Selecting from crystals that contain silicon by minimum direct gap

Using GPAW 26.7.0 with MS2, candidates from 12 crystals that contain silicon are calculated one by one until one has a minimum direct gap of 0.385 eV within 0.080 eV. Known values of the volume per atom, from earlier calculations, for each candidate:

\begin{tabular}{lrr}
\hline
candidate & structure & volume per atom (Å³) \\
\hline
Si2GeSn & P-4m2 & 24.1 \\
SiGe & zinc blende & 21.4 \\
Si3Ge & P-4m2 & 20.7 \\
TiSiO4 & Cmmm & 9.2 \\
SiGe & wurtzite & 21.4 \\
Si3Sn & P-4m2 & 23.3 \\
Si3Ge4Sn & Amm2 & 23.0 \\
MgSiAs2 & I-42d & 23.4 \\
LiAlSi & half-Heusler & 17.2 \\
Ca3SiO & Pm-3m & 20.8 \\
SiGeSn2 & P-4m2 & 27.7 \\
Rb2SiF6 & Fm-3m & 16.8 \\
\hline
\end{tabular}

Guiding the choice is a trend from earlier results for crystals that contain silicon: those with a larger volume per atom mostly have a smaller minimum direct gap.

1. A first calculation, for MgSiAs2, returns 1.553 eV.
2. Above target, so the search moves to a larger volume per atom: SiGeSn2 at 27.7 Å³ gives 0.423 eV.

The search ends here, after two runs: this crystal meets the target, 0.385 eV.